Question for this entry: at which thickness of a film with (11-20) faces does the work function of Zr2S (CdI2 type) come to 3.68 eV (within 0.02 eV)? I answer it with r2SCAN runs in the unnamed plane-wave code. I can only run the calculations at 3.5, 7, 10.6 and 14.1 Å.

Starting at 7 Å, I get 3.31 eV.

That falls short of the target. I needed a second point to see the direction and took 10.6 Å: 3.28 eV.

Further from the target than before. On the other side, 3.5 Å gives 3.67 eV.

Close enough to 3.68 eV. Search done.

All runs from this entry, in the order I carried them out, are in the table below.

| thickness (Å) | work function (eV) |
|---|---|
| 7 | 3.31 |
| 10.6 | 3.28 |
| 3.5 | 3.67 |